The aim is to find, among 12 crystals of space group P1, a crystal with a band gap of 1.4 eV, accepted within 0.1 eV. Each candidate is calculated separately with PBEsol, using VASP.

The table below lists the volume per atom of each candidate, taken from earlier calculations.

| candidate | volume per atom (Å³) |
|---|---|
| Zn2Ge2SbAsP2 | 22.26 |
| CuAsN2 | 11.60 |
| AlGa6InAs4P4 | 22.02 |
| Li4H4SeSO10 | 10.70 |
| K2Li8NbSbO10 | 10.81 |
| AlGaIn2S6 | 23.76 |
| Mg4HfSi2SnN8 | 12.21 |
| ZnAg2HgAs2S6 | 20.86 |
| Si22GeSn | 20.65 |
| SiGe2CN4O2 | 11.05 |
| GaInAu2S6 | 21.97 |
| Sc2GeTe2Se2 | 25.38 |

Previous results for crystals of space group P1 point to a common trend, in which candidates with a larger volume per atom mostly have a smaller band gap. This trend is used to pick the next candidate.

The first candidate is AlGa6InAs4P4, with a calculated band gap of 1.0 eV. Because the value is too low, the search turns to ZnAg2HgAs2S6, which has a smaller volume per atom (20.86 Å³). The calculation gives 1.4 eV. This crystal is the one that was looked for, so the search ends here.